This search goes through 11 crystals that contain sodium looking for a refractive index of 1.86, within 0.02. We run PBEsol in VASP 6.6.1 on one candidate at a time.

From previous calculations we know the band gap for every candidate. Here they are:

| candidate | structure | band gap (eV) |
|---|---|---|
| K7NaSe4 | P-43m | 2.03 |
| RbK3Na4Te4 | P-43m | 2.00 |
| NaAgBr2 | R-3m | 1.99 |
| RbNa3Li4O4 | Pm | 2.48 |
| CsNaF2 | P4/mmm | 3.95 |
| NaBr | zinc blende | 4.15 |
| Na2SiO3 | Cmc2_1 | 3.89 |
| NaAgBr2 | P4/mmm | 0.81 |
| KNa3Te2O6 | P-3 | 3.48 |
| Na6BrClO2 | Fm-3m | 1.99 |
| Na2PdH4 | I4/mmm | 2.14 |

For crystals that contain sodium, past results suggest that a lower refractive index usually comes with a larger band gap. We pick candidates with that in mind. Starting with CsNaF2, we get a refractive index of 1.48. Too low. Going to a smaller band gap, we tried K7NaSe4 (2.03 eV) and got 1.86. That matches the target of 1.86, so this crystal is our answer and the search is done.